**A scan over the biaxial strain in the (010) plane to reach a wanted strain normal to the plane for LaBN2 (P-1)**

The question here is at which biaxial strain in the (010) plane the strain normal to the plane of LaBN2 (P-1) reaches -2.7 %, within 0.3 %. We answer it with PBEsol calculations in VASP. Runs can be done at -3, -1.5, +1.5 and +3 %, but not at any setting in between or beyond.

The search begins at -3 %, with a result of 2.9 %.

The value we have is too high, and we know that a crystal that is stretched in a plane usually gets thinner across it. That points us to -1.5 %. This run gives 1.4 %.

From a straight line through the two latest results, the target should be reached at about +2.6 %. Running at +3 %, the nearest option, gives -2.6 %.

That meets the target of -2.7 %. The search is complete after three runs.